# Picking a crystal by its substitution energy: a look at bismuth-doped crystals that contain selenium

We are looking for a crystal with a substitution energy of 1.854 eV, within 0.060 eV, among 10 bismuth-doped crystals that contain selenium. The substitution energy of each candidate is calculated with PBEsol in the unnamed code, one by one. We can start from earlier results, which give the following values of change in volume per atom for the candidates.

| candidate | crystal structure | defect | change in volume (%) |
|---|---|---|---|
| Ga4GeSb2Se | I-42m | Bi-doped, cell of 40 atoms | 0.565 |
| MgZn4Se4S | R3m | Bi-doped, cell of 30 atoms | 3.425 |
| Mg2SnSe3 | Immm | Bi-doped, cell of 30 atoms | 0.560 |
| ThGeSe | I4/mmm | Bi-doped, cell of 30 atoms | 1.345 |
| Cd3Te2Se | C2 | Bi-doped, cell of 24 atoms | 2.214 |
| Ga2TeSe2 | I4_1md | Bi-doped, cell of 30 atoms | −0.196 |
| CdSe | zinc blende | Bi-doped, cell of 32 atoms | 2.721 |
| SnPbSe2 | P1 | Bi-doped, cell of 24 atoms | 0.449 |
| GeSe2 | I-42d | Bi-doped, cell of 48 atoms | 1.369 |
| Sn4Pb2Se3S3 | Pm | Bi-doped, cell of 24 atoms | 1.449 |

For bismuth-doped crystals that contain selenium, earlier results show that change in volume per atom and substitution energy tend to rise together: a larger change in volume per atom mostly means a higher substitution energy. We use this to pick the next candidate.

Bi-doped CdSe goes first, and its substitution energy comes out at 1.968 eV. That is too high, so the next pick has a smaller change in volume per atom: Bi-doped Cd3Te2Se, at 2.214 %. It gives 1.826 eV. The answer is Bi-doped Cd3Te2Se, at 1.826 eV, found in two runs.